Which biaxial strain in the (0001) plane brings the volume per atom of MgWN2 (P6_3/mmc) to 10.031 Å³, within 0.020 Å³? r2SCAN calculations in VASP 6.6.1 are made at several settings to find out. The available settings are limited to -1, 0, +1 and +2 %.

At 0 %, the first result is 9.704 Å³. So far the value was too low. The next setting, +1 %, lies on the side indicated by the fact that stretching a crystal usually gives it more volume. Its result was 9.868 Å³. A linear estimate points to roughly +2.0 %, so the next run is at the nearest setting, +2 %. It gives 10.033 Å³. This lies within the tolerance of the target, so the search ends.

All runs are listed below in the order in which they were carried out.

| strain (%) | volume per atom (Å³) |
|---|---|
| 0 | 9.704 |
| 1 | 9.868 |
| 2 | 10.033 |